At which biaxial strain in the (001) plane does the density of WMoO6 (Cmcm) reach 5.88 g/cm³, within 0.02 g/cm³? We answer this with calculations using PBEsol in GPAW. One practical point before we go on: calculations can be done only at -4.5, -3, -1.5 and 0 %.

At 0 %, the first calculation gives 5.60 g/cm³.

So far the value is too low. Here some physics helps: stretching a crystal usually lowers its density. Following that, we try -1.5 % and get 5.74 g/cm³.

A straight line through the last two runs reaches the target at about -3.0 %. The nearest setting available is -3 %, and it gives 5.89 g/cm³.

This result is within the tolerance, and we are done after three runs.